This section identifies which of 8 films with (010) faces that contain phosphorus has an electron affinity of 5.13 eV, within 0.04 eV. The electron affinity is calculated for one candidate at a time with PBEsol in SIESTA 5.4.2.

Earlier calculations give the band gap of each candidate, as listed in the following table.

| candidate | crystal structure | film | band gap (eV) |
|---|---|---|---|
| GaAlP2(010) | Pmc2_1 | 13.3 Å | 1.6 |
| Al2GaAsP2(010) | Imm2 | 11.7 Å | 0.9 |
| Ga2In3As2P3(010) | Imm2 | 8.2 Å | 0.9 |
| Ga3AsP2(010) | Imm2 | 17.5 Å | 0.8 |
| Al5InP6(010) | Cm | 5.9 Å | 0.4 |
| Ga3As2P(010) | Imm2 | 17.8 Å | 0.9 |
| B4PN3(010) | Cm | 3.9 Å | 0.4 |
| AlIn2P3(010) | Imm2 | 12.2 Å | 1.2 |

Earlier calculations on films with (010) faces that contain phosphorus indicate that band gap and electron affinity mostly move in opposite directions: a larger band gap usually accompanies a smaller electron affinity. The candidates are chosen accordingly. The search begins with Ga3AsP2(010), whose electron affinity comes out as 4.19 eV. A result below the target calls for a crystal with a smaller band gap. The next candidate, Al5InP6(010) (0.4 eV), gives 5.13 eV. This crystal is therefore the one sought, and the search ends.